The question is at which strain along [0001] under uniaxial stress the uniaxial stress of LiTaNbAgO6 (R3) reaches -1.537 GPa, within 0.300 GPa. This can be answered with calculations using MACE-MPA-0 in MACE. The set of settings is fixed at -2, -1, +1 and +2 %, and runs outside that set are not possible.

The first run, at +1 %, gives 1.466 GPa. So far the result is too high, and because more stretching needs more tensile stress, the search moves to -1 %. That run gives -1.476 GPa. This result is close enough to -1.537 GPa, and the search ends after two runs.